I want to find the volume per atom at which PbTe (zinc blende) has a band gap of 0.95 eV, within 0.01 eV. For this, I run r2SCAN calculations in the unnamed code. I can run the calculations only at the following settings: 46.839, 48.288, 49.737 and 51.185 Å³.

My first calculation is at 48.288 Å³, with a result of 0.91 eV. The value is below the target, and one run does not show the direction. A second run at 51.185 Å³ gives 1.01 eV. A straight line through the last two runs reaches the target at about 49.4 Å³. The nearest available setting is 49.737 Å³, which gives 0.96 eV. The result lies within the tolerance. I end the search after three runs.